For ZnSe (zinc blende), we vary the share of Se replaced by Te and calculate the density with PBE in ABINIT until it meets 5.234 g/cm³, within 0.020 g/cm³. The search is limited to the settings 0, 25, 50, 75 and 100 %.

A first run at 50 % returns 5.286 g/cm³. This is too high, and one run does not show which way to move, so the second run goes to 75 %. It gives 5.360 g/cm³.

From a linear estimate on the last two points, the target lies at about 32 %. The run at the nearest setting, 25 %, gives 5.196 g/cm³. The search ends without a match. 25 % and 50 % are adjacent settings whose results enclose the target of 5.234 g/cm³, but neither lies within the tolerance. The best result comes from 25 %, which gives 5.196 g/cm³. Interpolating linearly, the target corresponds to about 36 %.